**Which share of Zn replaced by Mg gives the wanted Young's modulus for ZnO (zinc blende)**

The Young's modulus of ZnO (zinc blende) should come to 120.1 GPa, within 0.7 GPa. The question is which share of Zn replaced by Mg achieves this. Runs with PBEsol in VASP are used to find out. Settings are fixed in advance. They are 0, 25, 50, 75 and 100 %, and runs are possible at these only.

The first run is at 0 %. It gives 106.9 GPa. Run one sat at the edge of the available settings. It came out too low. The remaining candidates all lie on one side. Next is 50 %. Its value is 114.6 GPa. The last two runs suggest, on a straight line, a setting of about 86 %. The nearest available one is 75 %. At 75 %, the value is 118.8 GPa. The target is still ahead in the same direction. The next setting is 100 %. It yields 122.5 GPa. The target, 120.1 GPa, sits between two neighbouring settings. These are 75 % and 100 %. Each result is outside the tolerance. 75 % gives the nearer value, 118.8 GPa. Interpolating between them gives roughly 84 %.